Using PBE in VASP, we searched for the biaxial strain in the (100) plane that brings the minimum direct gap of Sc2Se3 (Pnma) to 0.15 eV, with a tolerance of 0.01 eV. The calculations could only be carried out at -2, -1, 0, +1 and +2 %, so the answer has to be read from these settings.

The search opened with a run at 0 %, which gave 0.24 eV.

That was higher than wanted, but one run could not show which way to go, so we probed at -2 % as well and found 0.15 eV.

The run at -2 % gave 0.15 eV, which satisfies the target of 0.15 eV. In total the search took two runs.